The task is to pick out, from 9 crystals with the zinc-blende structure, one that has a maximum zone-centre phonon frequency without LO shift of 410.5 cm⁻¹ within 10.0 cm⁻¹. We calculate the maximum zone-centre phonon frequency without LO shift for a single candidate at a time with PBEsol, run in VASP 6.6.1.

The table below lists the volume per atom of all candidates, taken from calculations done earlier.

```
candidate  volume per atom (Å³)
BeTe                      22.09
TaGe                      24.28
PtGe                      21.37
CdS                       24.81
SiGe                      21.24
NbN                       13.14
AgBr                      28.88
TiC                       12.87
KBr                       48.99
```

For crystals with the zinc-blende structure, earlier results suggest that a larger volume per atom usually goes together with a lower maximum zone-centre phonon frequency without LO shift. This gives us a useful hint about which candidate to try next.

To get started, we calculate AgBr and obtain 115.5 cm⁻¹.

That falls short of the target, so we move to a smaller volume per atom and calculate NbN (13.14 Å³). The result is 440.2 cm⁻¹.

This is too high, so we next try a crystal with a larger volume per atom: SiGe, whose volume per atom is 21.24 Å³. It gives 405.4 cm⁻¹.

This crystal therefore meets the target of 410.5 cm⁻¹ within the tolerance, and the search stops after three runs.